Finding the pressure that gives Al (fcc) the wanted bulk modulus

This entry searches for the pressure at which the bulk modulus of Al (fcc) is 120.50 GPa, allowing 2.00 GPa. PBE calculations in VASP supply the values. The calculations can be set up at 0, 2.5, 5 and 10 GPa, and at no other settings.

At 0 GPa the result is 78.61 GPa. The value from the first run, taken at an end of the range, was too low. The settings left to try all lie on the same side of it. Of these, 5 GPa is next, with a result of 100.66 GPa. A straight line through the last two runs reaches the target at about 9.5 GPa. The nearest available setting is 10 GPa, which gives 121.29 GPa. With this result inside the tolerance, the search is complete after three runs.